## Finding a crystal with a set c-axis lattice thermal conductivity at 300 K among crystals that contain phosphorus

Candidates: 10 crystals that contain phosphorus. Target c-axis lattice thermal conductivity at 300 K: 41 W/(m K), within 1 W/(m K). Method: PET-MAD-S 1.6 in UPET 0.3.1, one candidate at a time.

Known values of the Debye temperature, from earlier calculations, are as follows:

| candidate | structure | elastic Debye temperature (K) |
|---|---|---|
| Ga3SbAsP | P3m1 | 315.95 |
| Al4AsP3 | P-4m2 | 491.10 |
| Al3AsP2 | I-4m2 | 475.49 |
| Ga5Sb3P2 | R3m | 294.43 |
| In5SbAsP3 | R3m | 246.87 |
| GaBP2 | P-4m2 | 623.94 |
| GaIn2P3 | P3m1 | 321.97 |
| CaCd2P2 | P-3m1 | 314.16 |
| AlInP2 | P-4m2 | 369.50 |
| Al5Sb3P2 | R3m | 334.80 |

Among crystals that contain phosphorus, a higher Debye temperature mostly goes with a higher c-axis lattice thermal conductivity at 300 K. Earlier results show this. The choice of candidate follows it.

Candidate one is Ga3SbAsP. Result: 17 W/(m K). The result is too low. Next is Al3AsP2, with a higher Debye temperature (475.49 K). It gives 41 W/(m K). This is the crystal that was looked for. The search took two runs.